# The maximum zone-centre phonon frequency without LO shift of crystals that contain copper: picking a crystal that meets a target

We are looking for a maximum zone-centre phonon frequency without LO shift of 282.76 cm⁻¹, within 9.00 cm⁻¹, among 12 crystals that contain copper. The maximum zone-centre phonon frequency without LO shift is calculated for one crystal at a time, with PET-OMat-S in UPET 0.3.1. We already know the mean atomic mass of every candidate, as listed below.

```
candidate   structure  mean atomic mass (u)
TiCuAg           P3m1                 73.09
Al10CuMo          R-3                 35.78
NaCu3Ru2S6       C2/m                 50.68
Al2CuRu        P4/mmm                 54.64
NbAlCu2        P4/mmm                 61.75
Ga2Cu3Ag         P3m1                 72.99
CrCuGe2O6          R3                 35.68
Mn3CuF8         P-42m                 31.70
InCuAgPd         P3m1                 98.16
AlCu2Se2       I4/mmm                 62.40
Co2Ni3Cu3       P-4m2                 60.57
Cu2SnAsP         P4mm                 70.34
```

This trend holds for crystals that contain copper in earlier results: a higher mean atomic mass mostly comes with a lower maximum zone-centre phonon frequency without LO shift. It helps us decide which candidate to try.

As a first try we take AlCu2Se2. The calculated maximum zone-centre phonon frequency without LO shift is 185.98 cm⁻¹. This is too low, so a crystal with a lower mean atomic mass is chosen next: NaCu3Ru2S6, with a mean atomic mass of 50.68 u. It gives 425.31 cm⁻¹. A straight line through the last two results puts the target at a mean atomic mass of about 57.66 u. Of the remaining candidates, Co2Ni3Cu3 comes nearest (60.57 u), and it gives 278.34 cm⁻¹. The result is close enough, so the search can stop here with this crystal.